## A target bulk modulus among crystals of space group Imma

One at a time, 9 crystals of space group Imma are calculated with r2SCAN in VASP 6.6.1 until one shows a bulk modulus of 120 GPa, within 6 GPa.

Earlier calculations provide the volume per atom for every candidate, as collected in the following table.

```
candidate  volume per atom (Å³)
Ca3SiSe                   31.08
Ca3SiS                    28.49
SnSO                      18.58
Sr3SiS                    34.29
SrPbO3                    14.92
MgAlGaO4                   9.91
VRu                       13.36
BaPbO3                    15.85
Cd2SnO4                   14.14
```

Among crystals of space group Imma, a larger volume per atom has mostly gone with a lower bulk modulus in earlier results, and this guides the search.

For VRu, the first candidate, the result is 265 GPa. That is too high, so a crystal with a larger volume per atom comes next: Ca3SiS, whose volume per atom is 28.49 Å³. It gives 41 GPa. Since the result is too low, the next candidate has a smaller volume per atom. This is SnSO, at 18.58 Å³, and it gives 68 GPa. With the result below the target, SrPbO3 is chosen for its smaller volume per atom of 14.92 Å³. It gives 122 GPa. Since this is within the tolerance of the target value, this crystal is the one that was looked for, found after four runs.